The aim is to find, among 16 crystals that contain carbon, one with a net spin moment per atom of 1.63 μB, to within 0.04 μB. Candidates are calculated one after another with PBE, using SIESTA. Before these calculations, the structures had been relaxed with PBEsol. Earlier calculations give the following values of density of states near the Fermi level for the candidates.

```
candidate    structure  DOS within 0.2 eV of the Fermi level (states/eV per atom)
Nb2CrCN2          Immm                                                       0.51
TaMnC            I-4m2                                                       0.56
Mn3In2Ru3C2       P4mm                                                       0.57
VSi4C5            P3m1                                                       0.19
Mn6GeSnC2       P4/mmm                                                       0.73
Ti2Si3Sn2C3       P3m1                                                       0.55
Fe2TeC          Pmc2_1                                                       0.80
Fe2C              Pnnm                                                       0.77
Fe2CS           Pmc2_1                                                       0.45
VFeC              P3m1                                                       0.94
TiVCN             P3m1                                                       0.76
Fe4C             Pm-3m                                                       0.99
NbMnC            I-4m2                                                       0.63
LiTiCo6C2       P4/mmm                                                       0.62
Mn3In2Ru3C2       Pmmm                                                       0.63
Hf2Nb2CrC5         R3m                                                       0.38
```

Among crystals that contain carbon, a higher density of states near the Fermi level has mostly gone with a larger net spin moment per atom in earlier results. The search uses this to pick candidates.

The first candidate is VFeC, with a net spin moment per atom of 0.38 μB.

Since the value lies below the target, we take Fe4C, whose density of states near the Fermi level is higher at 0.99 states/eV per atom. Its result is 1.63 μB.

So this crystal meets the target 1.63 μB, and no further candidates need to be checked.